Question: which biaxial strain in the (001) plane brings the strain normal to the plane of PdIr2 (I4/mmm) to -1.6 %, within 0.2 %? Method: SCAN in VASP 6.6.1. Only -1.6, -0.8, +0.8 and +1.6 % can be used as settings.

First run: 1.6 % at -1.6 %. A value that is too high calls for a change of setting. It is known that a crystal that is stretched in a plane usually gets thinner across it. This points to -0.8 %. With -0.8 %, the value is 0.8 %.

By a straight line through the last two results, the target lies at about +1.60 %. +1.6 % is the nearest setting that can be used. It gives -1.6 %. The search ends here, after three runs. The result is within the tolerance.